The target is an in-plane stress of 15.805 GPa for Zr4HfNbN6 (Cm), with a tolerance of 2.000 GPa. The setting varied is biaxial strain in the (001) plane. Each run is a PBEsol calculation in Quantum ESPRESSO. The choice of setting is limited to -3, -1.5, +1.5 and +3 %.

First run: -9.643 GPa at -1.5 %. So far the result is too low. Since more stretching needs more tensile stress, the search moves to +3 %. The value there is 15.802 GPa. This lies close enough to the target of 15.805 GPa. The search stops after two runs.